For Zn3SO2 (Cmc2_1), the biaxial strain in the (001) plane is sought at which the mean nearest-neighbour distance comes to 2.0762 Å, within 0.0006 Å. Each run is a calculation with PET-OMat-S in UPET. The set of settings at which calculations were possible is limited to 0, +0.5, +1 and +1.5 %.

The first calculation, at +1.5 %, gives 2.0838 Å. The search has so far produced a value that is too high. As stretching a crystal usually moves its atoms apart, the next run is made at +0.5 %, which returns 2.0759 Å.

Since this agrees with the target of 2.0762 Å to within the tolerance, the search concludes after two runs. The runs, when interpolated, suggest that the value would equal 2.0762 Å exactly at about +0.538 %.